Dependence of the volume per atom of Al5Ru3Mo3 (Cm) on the biaxial strain in the (001) plane

The question here is which biaxial strain in the (001) plane gives Al5Ru3Mo3 (Cm) a volume per atom of 14.138 Å³, within 0.030 Å³. It is answered by a series of LDA calculations in SIESTA 5.4.2. Calculations are available only at the settings -2.4, -1.2, 0, +1.2 and +2.4 %.

The first run, at 0 %, gives 14.241 Å³.

The value so far is too high. Since stretching a crystal usually gives it more volume, the next run used −2.4 %, which gave 13.913 Å³.

A straight line through the last two runs reaches the target at about −0.8 %. The nearest available setting is −1.2 %, which gives 14.078 Å³.

Between the neighbouring settings −1.2 % and 0 %, the result passes the target of 14.138 Å³, but neither setting gives a value within the tolerance. The closest result, 14.078 Å³, belongs to −1.2 %. A linear estimate between the two puts the target at about −0.8 %.

The complete sequence of runs is shown in the table that follows, from first to last.

```
strain (%)  volume per atom (Å³)
0                         14.241
−2.4                      13.913
−1.2                      14.078
```